For SrZrAl2O6 (I-42m), the question was at which pressure its volume per atom would equal 10.305 Å³, to within 0.030 Å³. Runs with MACE-MPA-0 in MACE were made to answer it. Only the settings 0, 2.5, 5 and 10 GPa were available for the runs.

Starting at 0 GPa, the first result was 10.464 Å³.

Because pressure lowers the volume per atom, and the value obtained so far was too high, the appropriate next setting was 2.5 GPa. It gave 10.324 Å³.

This was within the tolerance, and the search ended there.